# Finding the thickness of a film with (101) faces at which Zr2Fe (I4/mcm) reaches a set mean nearest-neighbour distance

At which thickness of a film with (101) faces does the mean nearest-neighbour distance of Zr2Fe (I4/mcm) reach 2.54 Å, within 0.01 Å? I answer this with PBEsol calculations in the unnamed plane-wave code. Calculations can be run at 4.2, 6.3, 8.3 and 10.4 Å, but not at values in between or beyond these.

I start at 8.3 Å, which gives 2.51 Å. Too low so far. I need a second point to see the direction, and the run at 10.4 Å gives 2.54 Å. That is within the tolerance, so the search stops here.